The share of Ni replaced by Ru needed for a given volume per atom of NiSi2 (fluorite)

To find the share of Ni replaced by Ru at which NiSi2 (fluorite) has a volume per atom of 14.690 Å³ within 0.100 Å³, runs at several settings are calculated with r2SCAN in the unnamed plane-wave code. Calculations are available only at 0, 25, 50, 75 and 100 %.

At 0 %, the first calculation gives 13.036 Å³. The search began at the end of the range of settings, where the result came out too low. This leaves settings on one side only. With 50 % the calculation gives 13.855 Å³. The last step went the right way but not far enough, so the next run is at 100 %, further on. It gives 14.917 Å³. The target lies between the results at 50 % and 100 %, so the next run is at 75 %, between the two. It gives 14.358 Å³. Neither 75 % nor 100 % gives a result within the tolerance, even though they are neighbours and the target of 14.690 Å³ lies between their results. The closer one is 100 %, at 14.917 Å³. A straight-line estimate puts the target at about 90 %.